We search for the thickness of a film with (110) faces that brings the band gap of MgO (zinc blende) to 3.139 eV within 0.005 eV, using MS2 in VASP. The structures come from a prior relaxation with r2SCAN. Runs are available at 6.5, 11.4, 16.3 and 21.2 Å and at no other setting.

Our first run uses 16.3 Å and returns 3.196 eV. Since the value exceeds the target and one run gives no direction, we add a run at 6.5 Å. It returns 3.113 eV. The runs at 6.5 Å and 16.3 Å enclose the target. We choose 11.4 Å in between and obtain 3.140 eV. This falls inside the tolerance, and no further run is needed.